Which of 12 crystals that contain iodine has a band gap of 0.957 eV, within 0.100 eV? The band gap is calculated with PBE in Elk 10.4.9, one candidate at a time. The structures used here are those obtained by relaxation with r2SCAN. For all candidates, the mean atomic mass is known in advance. The values are as follows.

| candidate | structure | mean atomic mass (u) |
|---|---|---|
| K2MgI4 | I4/mmm | 87.2 |
| K2ICl | P4/mmm | 60.1 |
| LiI | rock salt | 66.9 |
| Li2IBr | P4/mmm | 55.2 |
| KI | rock salt | 83.0 |
| Tl2ICl | P4/mmm | 142.8 |
| NaI | rock salt | 74.9 |
| In2ICl | P4/mmm | 98.0 |
| RbI | rock salt | 106.2 |
| Na2IBr | P4/mmm | 63.2 |
| Cd4CI4 | I4/mmm | 107.7 |
| CsI | CsCl type | 129.9 |

The choice is guided by earlier results for crystals that contain iodine. In these, a higher mean atomic mass mostly accompanies a smaller band gap. The first candidate is Cd4CI4. Its band gap comes out as 0.000 eV. This is too low, so a crystal with a lower mean atomic mass is next: K2MgI4, with 87.2 u. It gives 2.500 eV. A straight line through the last two results puts the target at a mean atomic mass of about 99.9 u. Of the remaining candidates, In2ICl is nearest, with 98.0 u. It gives 0.910 eV. This crystal is the one sought, and the search ends.